Screening crystals with the Heusler structure for a given minimum optical phonon frequency

We search 9 crystals with the Heusler structure for a minimum optical phonon frequency of 107.2 cm⁻¹, within 3.0 cm⁻¹. Each candidate is calculated in turn with PET-MAD-S 1.6 in UPET.

The table below gives the bulk modulus of every candidate. These values come from earlier calculations.

```
candidate	bulk modulus (GPa)
Ba2AuP	42.3
RuWMo2	208.0
AlRu2Mo	219.9
Sr2AuP	47.2
Ca2AuP	53.5
TaNb2W	149.2
IrWGe2	221.2
NbWMo2	181.7
TiTaRu2	168.6
```

Earlier work on crystals with the Heusler structure shows a trend. A higher bulk modulus mostly comes with a higher minimum optical phonon frequency. The next candidate is chosen with this in mind.

1. We start with NbWMo2. The calculated minimum optical phonon frequency is 163.6 cm⁻¹.
2. Too high. The next candidate should have a lower bulk modulus. Ca2AuP, at 53.5 GPa, gives 80.5 cm⁻¹.
3. The value falls short of the target. A higher bulk modulus is called for. TaNb2W has 149.2 GPa and gives 107.5 cm⁻¹.

This crystal meets the target of 107.2 cm⁻¹. No more candidates need testing.